The task: find the shear strain between [1-100] and [0001] at which BN (wurtzite) has a band gap of 5.268 eV, give or take 0.005 eV. Each trial is a PW91 calculation run in ABINIT. The structures used here were relaxed beforehand with PBEsol. The available settings are limited to 0, +1.5, +3 and +4.5 %.

The first run, at 0 %, gives 5.281 eV. We began at one end of the range and got a value above the target. The search can only continue in one direction now. Trying +1.5 % gives 5.266 eV.

This meets the target of 5.268 eV within the tolerance, which took two runs in all. For the record, interpolation between the runs puts exactly 5.268 eV at roughly +1.30 %.